The minimum direct gap of ZnTe (zinc blende) depends on the biaxial strain in the (001) plane. Runs with G0W0@PBE in VASP 6.6.1 are used to find where it comes to 1.973 eV, within 0.004 eV. The crystal structures had been relaxed with PBE before these calculations. Runs can only be done at -1, -0.5, 0, +0.5 and +1 %. Nothing in between is available.

At +1 %, the first calculation yields 1.847 eV.

Run 1 was at an end of the available range. The value was too low. The search continues on the one remaining side. Setting 0 % gives 1.953 eV.

The target is still ahead in the same direction. At -0.5 %, the result is 1.965 eV.

A straight line through the last two runs reaches the target at about -0.83 %. The nearest available setting is -1 %, which gives 1.976 eV.

That is close enough to the target of 1.973 eV, so the search stops here after four runs.